Which of 8 crystals that contain germanium has a shear modulus of 28 GPa, within 2 GPa? To answer this, the shear modulus was calculated for one candidate at a time with GFN1-xTB in tblite 0.8.0. For reference, the table below lists the volume per atom of all candidates, taken from earlier calculations.

| candidate | structure | volume per atom (Å³) |
|---|---|---|
| Si3Ge3SnC | R3m | 20.33 |
| GeSiC2 | P-4m2 | 11.77 |
| Si4GeSnC4 | P3m1 | 13.40 |
| Si3Ge3Sn2 | P2_1 | 25.03 |
| Si3Ge5SnPb | P1 | 25.42 |
| SiGe | Pmna | 23.05 |
| Si3GeSn4 | Cm | 27.42 |
| Si3Ge4Sn3 | R3m | 26.05 |

In earlier results for crystals that contain germanium, a larger volume per atom usually came with a lower shear modulus. Candidates were selected with this in mind.

First in line is Si3GeSn4, yielding 20 GPa. Since the value is below the target, the next choice is Si3Ge4Sn3, whose volume per atom is smaller at 26.05 Å³. The result is 24 GPa. Next, Si3Ge3Sn2 is chosen, since its volume per atom of 25.03 Å³ lies nearest to 24.68 Å³, where a straight line through the last two results meets the target. It gives 28 GPa. Because this result lies within the tolerance, this crystal is the one sought, identified after three runs.